# Setting the change in volume per atom of BaZnSe2 (P3m1) by variation of pressure

The pressure giving a change in volume per atom of -3.746 % ± 0.200 % for BaZnSe2 (P3m1) is sought. Runs are made with PBE in VASP. Only the settings 0.5, 1, 1.5 and 2 GPa are available for calculation.

The first run is made at 1.5 GPa. Result: -5.237 %.
The value is below the target. A second run at 2 GPa is made to find the direction and gives -6.673 %.
The last two runs, joined by a straight line, put the target near 0.98 GPa. At 1 GPa, the nearest available setting, -3.662 % is obtained.
This meets the target of -3.746 % within the tolerance. No further runs were made.